Calculations with PBEsol in VASP 6.6.1 locate the share of As replaced by Sb that brings the Young's modulus of GaAs (zinc blende) to 87.37 GPa, within 2.00 GPa. Values exist only at 0, 25, 50, 75 and 100 %, with no intermediate settings.

The search starts at 75 %, with 82.03 GPa. The value is too low, and one run does not show which way to go, so 25 % is tried next: 96.12 GPa. A linear estimate places the target at about 56 %. The run at the nearest setting, 50 %, yields 88.25 GPa. The target of 87.37 GPa is thus met within the tolerance.